Which of these 12 crystals that contain silicon has a formation energy of -2.6000 eV/atom, within 0.1000 eV/atom? To find out, we calculate the formation energy candidate by candidate, with MACE-MPA-0 in MACE.

For reference, we list the mean nearest-neighbour distance of each candidate. These values come from earlier calculations.

| candidate | mean nearest-neighbour distance (Å) |
|---|---|
| NaGaSi (P4/nmm) | 2.7421 |
| Hf3Si3N8 (P-6) | 1.8305 |
| Li2SiPb (P6_3/mmc) | 2.8650 |
| Si9Sn5 (Imm2) | 2.4986 |
| NiMoSi2 (P4/mmm) | 2.5472 |
| Mg2CuAuSi2 (F222) | 2.6319 |
| HfCoNi2Si4 (Pm) | 2.3394 |
| HfSiO4 (P-4m2) | 1.8614 |
| PdPt2IrSi4 (Pm) | 2.4319 |
| Si9C5 (R3m) | 1.9349 |
| Si3GeO8 (P1) | 1.6412 |
| SiPbC2 (R3m) | 1.9957 |

For crystals that contain silicon, earlier results suggest a simple trend: the mean nearest-neighbour distance and the formation energy tend to rise together, so a larger mean nearest-neighbour distance mostly means a higher formation energy. We let this trend guide the search.

The first candidate is Si9C5, and its formation energy comes out as 0.0745 eV/atom.

This is too high, so we turn to a crystal with a smaller mean nearest-neighbour distance: Si3GeO8, whose mean nearest-neighbour distance is 1.6412 Å. It gives -2.6427 eV/atom.

That matches the target of -2.6000 eV/atom, so this is the crystal we wanted, and the search is complete after two runs.